### Determining the pressure needed for a given static permittivity of Zn3SeS2 (P6_3mc)

In this example we ask at which pressure the static permittivity of Zn3SeS2 (P6_3mc) reaches 8.60, within 0.04. We answer the question with calculations using PBEsol in VASP 6.6.1. The calculations can be carried out only at the following settings: 0, 2, 4, 6 and 8 GPa.

Our starting point is 0 GPa, which gives 9.31. Since the first run sat at the edge of the available settings and its value was too high, the remaining settings all lie on one side. Of these, 4 GPa is tried next and gives 8.76. The last two runs define a straight line, which crosses the target at approximately 5.2 GPa. At the nearest available setting, 6 GPa, we obtain 8.58. This lies within the tolerance, and we stop the search at this point.